Finding a crystal with a given defect formation energy among point defects in crystals that contain germanium

Among 9 point defects in crystals that contain germanium, we looked for a defect formation energy of 1.1 eV, within 0.1 eV. The defect formation energy was computed with LDA in CP2K 2026.2 for one candidate at a time. Earlier calculations provide the maximum shift of a host atom for all candidates. The table lists them.

\begin{tabular}{lrrr}
\hline
candidate & crystal structure & defect & max. shift of a host atom (Å) \\
\hline
Si2Ge & P3m1 & Si vacancy (site 3 of 8), cell of 35 atoms & 0.37 \\
Mg6SiGe2 & Immm & H interstitial, cell of 37 atoms & 0.12 \\
Ge4Sb2Te7 & R-3m & Te vacancy (site 2 of 4), cell of 51 atoms & 0.22 \\
GeSnSe4 & P-3m1 & Ge-on-Sn antisite, cell of 36 atoms & 0.13 \\
SiGe5Sn2 & R3m & Ge vacancy (site 1 of 5), cell of 31 atoms & 1.98 \\
Ge2SbAsTe5 & P3m1 & Sb-on-As antisite, cell of 36 atoms & 0.14 \\
SiGe3Sn2 & P3m1 & Sn interstitial, cell of 25 atoms & 1.61 \\
Si2GeC & P-4m2 & Si-on-Ge antisite, cell of 32 atoms & 0.03 \\
Ge7Sn & Pmn2\_1 & Ge vacancy (site 6 of 7), cell of 31 atoms & 0.47 \\
\hline
\end{tabular}

For point defects in crystals that contain germanium, earlier results show that the defect formation energy is mostly higher where the maximum shift of a host atom is larger. The search made use of this.

The first candidate is the Si-on-Ge antisite in Si2GeC. Its defect formation energy is -0.2 eV. The result falls short of the target. The Ge vacancy in Ge7Sn, with its larger maximum shift of a host atom of 0.47 Å, gives 2.2 eV. The linear estimate for the maximum shift of a host atom is 0.27 Å. Among those left, the Te vacancy in Ge4Sb2Te7 is closest, at 0.22 Å. Its value is 1.5 eV. A straight line through the last two results points to a maximum shift of a host atom near 0.08 Å. The nearest candidate left is the H interstitial in Mg6SiGe2 (0.12 Å), and it gives 1.1 eV. The search ends with the H interstitial in Mg6SiGe2, which gives 1.1 eV, after four runs.